The aim is to identify, among 11 films with (10-10) faces, one with an electron affinity of 2.4 eV (within 0.1 eV), calculating candidates one after another with HSE06@PBE in GPAW. Structural relaxation had been carried out separately with PBE, prior to the calculations reported here. Each candidate's band gap has been obtained in earlier calculations. The values are summarised in the following table.

| candidate | crystal structure | film | band gap (eV) |
|---|---|---|---|
| Na2LiF3(10-10) | P-3m1 | 11.0 Å | 7.2 |
| GeC(10-10) | wurtzite | 11.3 Å, H-capped | 3.5 |
| Zn3CdO4(10-10) | – | 11 Å, Cd at the surface | 2.0 |
| MgZn3O4(10-10) | – | 11 Å, Mg at the surface | 2.8 |
| SiSn(10-10) | wurtzite | 7.4 Å, H-capped | 1.6 |
| MgO(10-10) | wurtzite | 8.6 Å | 4.4 |
| Mg3Te2Se(10-10) | – | 12 Å, Se at the surface | 3.1 |
| ZnO(10-10) | wurtzite | 11.4 Å | 2.5 |
| CaLiAs(10-10) | P-62m | 6.2 Å | 1.1 |
| SiC(10-10) | wurtzite | 13.4 Å, H-capped | 3.6 |
| Mg3Cd3Te2SeS3(10-10) | P31m | 19.5 Å | 2.2 |

For films with (10-10) faces, earlier results indicate that the electron affinity is mostly smaller where the band gap is larger. This relation was used to choose candidates.

The search opens with Mg3Te2Se(10-10), whose electron affinity comes out at 3.2 eV. The value lies above the target. The search therefore moves to MgO(10-10), whose band gap of 4.4 eV is larger, and obtains 2.4 eV. Hence this crystal is the one being looked for, and no further candidates need to be examined.